Among 8 crystals of space group P-42m, one with an elastic constant C44 of 22 GPa within 3 GPa is sought. Candidates are calculated one after the other with r2SCAN using the unnamed code.

The following table lists the mean nearest-neighbour distance of the candidates, taken from earlier calculations.

| candidate | mean nearest-neighbour distance (Å) |
|---|---|
| CaAl2Te4 | 2.7012 |
| Al2CdTe4 | 2.6769 |
| Al4SbAs2P | 2.4557 |
| Al2HgTe4 | 2.6785 |
| ZnAl2Te4 | 2.6475 |
| ScAlIn2N4 | 2.0023 |
| Ga4SbAs2P | 2.4469 |
| ScAlGa2N4 | 1.9420 |

For crystals of space group P-42m, previous results suggest that the mean nearest-neighbour distance and the elastic constant C44 tend to move in opposite directions: those with a larger mean nearest-neighbour distance mostly have a lower elastic constant C44. This serves as a guide in the present search.

1. The first candidate is CaAl2Te4, with an elastic constant C44 of 0 GPa.
2. The result is below the target, which points to a crystal with a smaller mean nearest-neighbour distance. For Al4SbAs2P, with a mean nearest-neighbour distance of 2.4557 Å, the value obtained is 55 GPa.
3. A linear estimate from the last two results puts the target near a mean nearest-neighbour distance of 2.6030 Å. The closest remaining candidate is ZnAl2Te4 (2.6475 Å), which yields 30 GPa.
4. This value is too high, so a crystal with a larger mean nearest-neighbour distance is considered next: Al2HgTe4, whose mean nearest-neighbour distance is 2.6785 Å. It gives 20 GPa.

As this value is within the tolerance of the target, the search is concluded, and this crystal is the one sought.